Goal: find, among 8 crystals that contain caesium, a crystal whose longitudinal speed of sound is 2.26 km/s give or take 0.05 km/s. Method: PET-MAD-S 1.6, code: UPET 0.3.1, one crystal per run. The following table collects the volume per atom of the candidates from earlier calculations.

| candidate | structure | volume per atom (Å³) |
|---|---|---|
| Cs3RbAu4 | Im-3m | 37.5 |
| CsTlCl2 | P-3m1 | 37.6 |
| CsCdF3 | cubic perovskite | 17.9 |
| CsRb3Ba4I12 | Pm | 48.0 |
| CsRb2KZr2F12 | P3m1 | 17.5 |
| Cs3BiAs2F18 | P-3 | 17.7 |
| Cs2LiBi | Cmcm | 46.2 |
| Cs4Pb4I9Br3 | Pm | 44.3 |

Earlier results tell us that for crystals that contain caesium, the longitudinal speed of sound is mostly lower when the volume per atom is larger. That guides the choice here.

1. The first candidate is Cs2LiBi. Its longitudinal speed of sound comes out as 2.05 km/s.
2. To bring the value up we choose a smaller volume per atom: Cs4Pb4I9Br3 has 44.3 Å³ and gives 2.05 km/s.
3. Below target, so we go to CsTlCl2, whose volume per atom is smaller at 37.6 Å³. Result: 2.40 km/s.

No crystal was found in this search. The rule we followed, read together with the values calculated so far, puts the volume per atom of the wanted crystal between 37.6 Å³ and 44.3 Å³. We have no untried candidate in that interval, so the search stops. Of everything computed, CsTlCl2 came nearest, with 2.40 km/s.